Calculations with MACE-MPA-0 in MACE were used to find the biaxial strain in the (110) plane at which the density of NiO (rock salt) came to 6.639 g/cm³, to within 0.010 g/cm³. Runs were available for -3, -2, -1 and 0 %, and only for these.

The run at -3 % came first and yielded 6.734 g/cm³. It is known that stretching a crystal usually lowers its density. With the value too high, -1 % was chosen next and gave 6.553 g/cm³. From the last two runs, a linear estimate placed the target near -2.0 %. Since -2 % was the closest available setting, it was used, giving 6.642 g/cm³. Since this met the target within the tolerance, the search was complete after three runs.